### Finding the share of S replaced by As that gives MoTeS (R3m) the wanted lattice parameter c

In this exercise, the share of S replaced by As is varied until the lattice parameter c of MoTeS (R3m) lies within 0.0300 Å of 19.2271 Å. The lattice parameter c is calculated with r2SCAN+D3(BJ) in the unnamed code. Keep in mind that calculations are possible at 0, 8.33, 14.29 and 25 % only.

A first calculation at 25 % yields 18.9175 Å.

Since the starting setting was an extreme one and its result came out too low, the search can only move in one direction. Trying 8.33 % gives 19.2168 Å.

This result lies within the tolerance, and the search ends here.